We look for the share of As replaced by P at which Al2SbAs (Pmm2) has a band gap of 0.35 eV, within 0.02 eV. The runs use PBE in SIESTA. Only the following settings are available for calculation: 0, 33.3, 66.7 and 100 %.

Starting at 33.3 % gives 0.65 eV. Since the value exceeds the target and one run gives no direction, the next run is at 0 %. The result is 0.72 eV. Moving away from the target. Reversing to 66.7 % yields 0.46 eV. Fitting a straight line to the last two runs gives roughly 95 %. The closest setting is 100 %, where the value is 0.34 eV. The deviation from the target 0.35 eV is within the tolerance. The search ends here.